The task is to find, among 9 crystals that contain tungsten, a crystal whose band gap is 2.66 eV, to within 0.10 eV. Each candidate is calculated in turn with HSE06@PBE in GPAW. These calculations start from structures that had been relaxed with r2SCAN, not with the method used for the values themselves.

The following table lists the candidates together with their mean atomic mass, which is already known.

| candidate | structure | mean atomic mass (u) |
|---|---|---|
| Ba2WPbO6 | I4/m | 76.2 |
| Sr2MgWO6 | I4/m | 47.9 |
| Zn3WN4 | Pmn2_1 | 54.5 |
| In6WO12 | R-3 | 56.0 |
| HfWO5 | Pmm2 | 63.2 |
| W3MoO12 | I4mm | 52.5 |
| AlAgW2O8 | P2/c | 52.5 |
| WPb3O6 | Fm-3m | 90.1 |
| Hf2WMoO10 | Pm | 56.9 |

The choice is guided by earlier results for crystals that contain tungsten. In these, a higher mean atomic mass mostly comes with a smaller band gap.

We begin with Zn3WN4. Its band gap comes out as 3.88 eV. Too high. HfWO5, with a higher mean atomic mass of 63.2 u, comes next. It yields 1.33 eV. Joining the last two results with a straight line points to a mean atomic mass near 58.7 u. The closest remaining candidate is Hf2WMoO10, at 56.9 u, which yields 2.62 eV. This matches the target within the tolerance, so this crystal is the one we were looking for.